## Finding a crystal with a chosen ionisation energy among films that contain potassium

Which of 9 films that contain potassium has an ionisation energy of 7.55 eV, within 0.10 eV? I calculate the ionisation energy candidate by candidate with PBE in VASP 6.6.1.

Known values of the band gap, from earlier calculations, for each candidate:

| candidate | crystal structure | film | band gap (eV) |
|---|---|---|---|
| KLaTi2O6(100) | I-42m | 5.5 Å | 3.010 |
| KScBr4(010) | Cmmm | 5.3 Å | 2.679 |
| RbKLa2Te4(010) | C2/m | 4.7 Å | 2.367 |
| KMgSb(100) | P4/nmm | 4.8 Å | 1.085 |
| CsK3Cl4(11-20) | R-3m | 9.2 Å | 4.286 |
| KCdCl3(010) | Pnma | 6.1 Å | 3.580 |
| CsKCl2(110) | – | 9 Å, Cs at the surface | 3.974 |
| K3GaP2(110) | C2/c | 21.8 Å | 1.137 |
| RbKGeF6(11-20) | P3m1 | 5.9 Å | 5.454 |

Earlier results for films that contain potassium show that those with a larger band gap mostly have a higher ionisation energy. I use this to guide the choice of the next candidate.

I start with KCdCl3(010). Its ionisation energy comes out as 7.22 eV. The value is below the target. I move to CsKCl2(110), whose band gap is larger (3.974 eV), and obtain 4.96 eV. For CsKCl2(110), the value went the wrong way, contrary to the rule of thumb, so the band gap does not decide everything. I go on. With the result below the target, I go to a larger band gap and calculate RbKGeF6(11-20) (5.454 eV). It gives 7.49 eV. The result is close enough to 7.55 eV, so this crystal is my answer.